We search 11 crystals of space group P3m1 that contain selenium for a Young's modulus of 47 GPa. The tolerance is 1 GPa. Candidates are calculated one after the other with SevenNet-l3i5 in SevenNet. The formation energy of the candidates, from earlier calculations, is listed below.

| candidate | formation energy (eV/atom) |
|---|---|
| AgSbTeSe | -0.11 |
| Hg4SeS3 | -0.15 |
| MgZn2Se3 | -0.88 |
| InAuTeSe | -0.22 |
| MgCd2Hg3Se6 | -0.51 |
| Zn2CdHg3Se6 | -0.41 |
| Cd4TeSe3 | -0.57 |
| Hg3SeS2 | -0.16 |
| Cd4Te2SeS | -0.52 |
| Zn4SeS3 | -0.78 |
| Mg2Cd2SeS3 | -1.00 |

The choice follows a trend from earlier results for crystals of space group P3m1 that contain selenium: where the formation energy is higher, the Young's modulus is mostly lower.

The first candidate is Hg3SeS2. Its Young's modulus comes out at 36 GPa.

Since this is too low, a crystal with a lower formation energy is taken next: Zn2CdHg3Se6, with a formation energy of -0.41 eV/atom, which gives 39 GPa.

Below the target, the search moves to a lower formation energy and takes Cd4TeSe3 (-0.57 eV/atom). This gives 34 GPa.

The value for Cd4TeSe3 moved away from the target. Thus formation energy is not the only factor. We go on. Since the value is too low, we try MgZn2Se3. Its formation energy of -0.88 eV/atom is lower. The result is 47 GPa.

It meets the target within the tolerance. The search ends after four runs.